# Electron affinity of single layers: search for a target value

Calculations with LDA in Quantum ESPRESSO 7.5 determine the electron affinity of 13 single layers, one at a time, until one comes to 4.2 eV, within 0.1 eV. The crystal structures were relaxed beforehand with r2SCAN+D3(BJ).

The following values of band gap come from earlier calculations on the candidates.

| candidate | band gap (eV) |
|---|---|
| MgZnI4 | 1.95 |
| GaS | 2.40 |
| PbI2 | 2.38 |
| ZrS2 | 1.09 |
| ZnCdH4O4 | 2.21 |
| WSe2 | 1.56 |
| BiSbSe3 | 0.57 |
| Hf2TiS6 | 0.54 |
| Sb2Te3 | 0.66 |
| Bi2S3 | 0.98 |
| Hf2TiSe3S3 | 0.19 |
| AlHO2 | 4.31 |
| InTe | 1.41 |

Earlier data on single layers show that the electron affinity is mostly smaller where the band gap is larger. This holds for single layers and directs the search.

WSe2 comes first and gives an electron affinity of 3.8 eV.

Too low, so the search moves to a smaller band gap. ZrS2, with 1.09 eV, gives 5.5 eV.

A straight line through the last two points suggests a band gap of about 1.45 eV, so InTe, with 1.41 eV, is next. It gives 4.2 eV.

This is the crystal sought. The search took three runs.